# Setting the density of SiGe9 (R3m) by adjusting the biaxial strain in the (0001) plane

Which biaxial strain in the (0001) plane brings the density of SiGe9 (R3m) to 4.796 g/cm³, within 0.009 g/cm³? PBE calculations in CP2K 2026.2 give the answer. Settings are limited to -1.5, -1, -0.5 and 0 %.

First run at 0 %: 4.771 g/cm³.

The value so far is too low. Since stretching a crystal usually lowers its density, the next run uses -0.5 %, which gives 4.814 g/cm³. The search ends without a match. Of -0.5 % and 0 %, whose results enclose the target 4.796 g/cm³, -0.5 % is closer with 4.814 g/cm³, but still outside tolerance. A linear estimate places the target at about -0.29 %.